Which pressure gives Cs4Au6S5 (P31m) a density of 6.590 g/cm³, to within 0.040 g/cm³? This is determined by calculations with r2SCAN in the unnamed plane-wave code. Calculations are limited to 0, 0.5, 1 and 2 GPa.

The search begins at 0.5 GPa, which gives 6.418 g/cm³. Because pressure raises the density, a value that is too low calls for a move toward 2 GPa. That run gives 6.927 g/cm³. A straight line through the last two runs reaches the target at about 1.01 GPa. The nearest available setting is 1 GPa, which gives 6.605 g/cm³. This is within the tolerance, and the search ends after three runs.

All runs from the text above, in order of execution, are collected in the table below.

```json
[
  {"pressure (GPa)": 0.5, "density (g/cm³)": 6.418},
  {"pressure (GPa)": 2, "density (g/cm³)": 6.927},
  {"pressure (GPa)": 1, "density (g/cm³)": 6.605}
]
```